We set out to find which pressure gives Bi2TeO2 (R3m) a volume per atom of 20.981 Å³, within 0.100 Å³, by calculating with optB88-vdW in CP2K. The calculations can only be run at a fixed set of settings, however: 0, 2, 4, 6 and 8 GPa.

A first calculation at 0 GPa comes out at 22.610 Å³. Because pressure lowers the volume per atom, a value that is too high points towards 4 GPa. Running that setting yields 21.029 Å³. This falls within the tolerance of the target, and the search ends after two runs.